# Searching crystals of space group I-42d for a given mean nearest-neighbour distance

Problem: find a crystal among 13 crystals of space group I-42d with a mean nearest-neighbour distance of 2.591 Å, within 0.030 Å. Method: calculate the mean nearest-neighbour distance with PET-OMAD-S in UPET, candidate by candidate.

For all candidates, the mean atomic mass is known in advance:

| candidate | mean atomic mass (u) |
|---|---|
| LiInSe2 | 69.93 |
| InBN2 | 38.41 |
| LiInTe2 | 94.24 |
| TaSiC2 | 58.26 |
| RbInS2 | 66.10 |
| MgSiP2 | 28.58 |
| AgPN2 | 41.71 |
| MgSiN2 | 20.10 |
| Si3Sn | 50.74 |
| LiGaTe2 | 82.97 |
| LiTlSe2 | 92.32 |
| CdBi2S4 | 94.09 |
| ZnSiP2 | 38.85 |

Earlier results for crystals of space group I-42d show that those with a higher mean atomic mass mostly have a larger mean nearest-neighbour distance. This guides the choice.

Our first choice is Si3Sn, and its mean nearest-neighbour distance is 2.549 Å. Too low. A higher mean atomic mass should help, so the next candidate is TaSiC2, with a mean atomic mass of 58.26 u. It gives 1.950 Å. For TaSiC2, the value went the wrong way, contrary to the rule of thumb. The mean atomic mass clearly does not decide everything, and we go on. To bring the value up, we pick a crystal whose mean atomic mass is higher: CdBi2S4, at 94.09 u. The result is 2.600 Å. This crystal meets the target of 2.591 Å within the tolerance, so it is the one we wanted.